# Finding a crystal with a target Young's modulus among crystals that contain tantalum

The aim is to find, among 12 crystals that contain tantalum, one with a Young's modulus of 95.5 GPa to within 10.0 GPa. I compute the Young's modulus for one candidate at a time using PET-MAD-S 1.6 in UPET.

The table gives the formation energy of every candidate, as obtained in earlier calculations.

| candidate | structure | formation energy (eV/atom) |
|---|---|---|
| HfTa3C4 | P4/mmm | −0.83 |
| TaCu3As2I2 | Cmm2 | −0.15 |
| Hf2TaNbV8 | R3m | −0.01 |
| TaWMo4P6 | Pmm2 | −0.68 |
| Ta2NbN3 | Imm2 | −1.36 |
| TaNb4C5 | Amm2 | −0.34 |
| TaNbC2 | P3m1 | −0.72 |
| TaSi4Ge4C | Cm | 0.31 |
| TaNbC2 | Fd-3m | −0.72 |
| Ta2WMoCN | P2/m | −0.51 |
| LiTaNCl | P-6m2 | −1.00 |
| TaRuGe | P-6m2 | −0.38 |

For crystals that contain tantalum, earlier results indicate that the Young's modulus is mostly lower where the formation energy is higher. This guides my choice.

I start with TaNbC2 (P3m1), whose Young's modulus comes out as 331.8 GPa. Since the value is too high, the next candidate should have a higher formation energy. I take Hf2TaNbV8 (−0.01 eV/atom), which yields 130.7 GPa. Following a straight line through the last two results, the target should lie near a formation energy of 0.11 eV/atom. The closest remaining candidate, TaSi4Ge4C at 0.31 eV/atom, gives 98.0 GPa. This crystal matches the target of 95.5 GPa within the tolerance, so it is the one I was looking for. The search took three runs.